Finding the right strain along [111] under uniaxial stress for a chosen mean nearest-neighbour distance in HfW2 (cubic Laves)

We want the strain along [111] under uniaxial stress at which HfW2 (cubic Laves) has a mean nearest-neighbour distance of 2.8404 Å, to within 0.0005 Å, and we find it with PBE calculations in VASP 6.6.1. Only 0, +1, +2 and +3 % are available as settings for the runs.

At 0 %, the first calculation comes out at 2.8482 Å. The opening run sat at one end of the range of settings, and its value was too high. With only one direction left to explore, we move to +1 %, which produces 2.8442 Å. The linear estimate from the last two runs is about +2.0 %. The nearest setting to that is +2 %, and the run there gives 2.8407 Å. With this result inside the tolerance, the search is complete after three runs.